Calculations with PBEsol in GPAW serve to locate the strain along [110] under uniaxial stress at which NbP (I4_1md) reaches a mean nearest-neighbour distance of 2.491 Å, within 0.002 Å. The available settings were limited to -3, -2, -1 and 0 %.

With the setting at 0 %, the first result is 2.518 Å. So far the result is too high, and because stretching a crystal usually moves its atoms apart, the search moves to −2 %. There the calculation gives 2.490 Å. That result lies close enough to 2.491 Å, so no further run is needed.